### Finding the biaxial strain in the (0001) plane that gives SiO2 (P6_222) the wanted band gap

This entry searches for the biaxial strain in the (0001) plane at which the band gap of SiO2 (P6_222) is 5.581 eV, allowing 0.007 eV. PBE calculations in Quantum ESPRESSO 7.5 supply the values. The calculations can be set up at -1.2, 0, +1.2 and +2.4 %, and at no other settings.

The run at 0 % comes out at 5.563 eV. Too low so far. Since a single run gives no direction, a second one follows at +2.4 %, with 5.451 eV. The value moved away from the target, so I try −1.2 % in the opposite direction and get 5.581 eV. This lies within the tolerance of the target, so the search ends here.